To find the biaxial strain in the (0001) plane at which KYS2 (R-3m) has a mean nearest-neighbour distance of 2.8658 Å (within 0.0010 Å), I ran a series of SevenNet-l3i5+D3(BJ) calculations in SevenNet. Runs are possible at -1.5, -0.75, 0, +0.75 and +1.5 % and at no other settings.

At 0 %, the calculation gives 2.8514 Å.

At this point the result is too low. It is known that stretching a crystal usually moves its atoms apart, so the search moves to +1.5 %. This gives 2.8662 Å.

The result is within the tolerance, which ends the search after two runs.